### Matching the electronic permittivity to a target across crystals that contain tin

One of 16 crystals that contain tin is wanted whose electronic permittivity is 4.802 within 0.090. The electronic permittivity comes from r2SCAN+D3(BJ)-ATM runs in the unnamed code, one crystal per run. The calculations use structures relaxed previously with r2SCAN.

The candidates and their band gaps, as obtained in earlier calculations:

| candidate | band gap (eV) |
|---|---|
| Si2Ge3SnN8 (Pm) | 2.74 |
| Mg2SiSnN4 (P2_1) | 2.79 |
| HfSn3O8 (P2) | 3.03 |
| Si2GeSnO8 (P1) | 3.92 |
| SiGeSn2O8 (C2) | 3.37 |
| SnO2 (Pbcn) | 2.07 |
| Si5SnN8 (Pm) | 3.54 |
| HfSnO4 (Pnc2) | 3.74 |
| TiSiGeSnO8 (P1) | 3.98 |
| HfSn3O8 (C222) | 3.17 |
| Hf3SnO8 (P2) | 4.41 |
| Si3Ge2SnN8 (Pm) | 3.08 |
| SiGe4SnN8 (Pm) | 2.41 |
| Mg4Si2GeSnN8 (P1) | 3.32 |
| Mg2GeSnO6 (C2/m) | 3.18 |
| Ge5SnN8 (Pm) | 2.06 |

The band gap serves as a guide here, since earlier results for crystals that contain tin show that a larger band gap mostly comes with a lower electronic permittivity.

We start with Mg2GeSnO6 and obtain 3.734.

The result is below the target. We move to a smaller band gap and take SiGe4SnN8 (2.41 eV), which gives 4.876.

It meets the target 4.802, and the search ends with this crystal.